For LuNiSb (half-Heusler), the lattice parameter a is to be brought to 6.04 Å, within 0.01 Å, by varying the pressure. Calculations with LDA in GPAW 26.7.0 supply the values. No setting other than 0, 2, 4 and 8 GPa is available for a run.

The first run, at 0 GPa, gives 6.10 Å. So far the result is too high. It is known that pressure usually shortens the lattice parameters. The search therefore moves to 2 GPa, which gives 6.07 Å.

By a linear estimate from the two most recent runs, the target lies at about 4.0 GPa. At 4 GPa, the nearest available setting, the result is 6.04 Å. This meets the tolerance. The search is complete.

The runs described above are listed below in the order in which they were made.

\begin{tabular}{lr}
\hline
pressure (GPa) & a (Å) \\
\hline
0 & 6.10 \\
2 & 6.07 \\
4 & 6.04 \\
\hline
\end{tabular}